The aim is to find the strain along [0001] under uniaxial stress at which LuScO3 (R3m) attains a minimum optical phonon frequency of 115 cm⁻¹ (tolerance 1 cm⁻¹). Calculations with PBEsol in VASP are used to answer this. Calculations are available only at the following settings: -1.5, 0, +1.5 and +3 %.

The search begins at 0 %, which gives 121 cm⁻¹. Since the value is too high and the direction is not yet known, +1.5 % is tried next. The result is 118 cm⁻¹. The straight line through the previous two results meets the target at about +3.0 %. Taking the nearest available setting, +3 %, the value obtained is 115 cm⁻¹. The target is thereby reached within the tolerance, which ends the search after a total of three runs.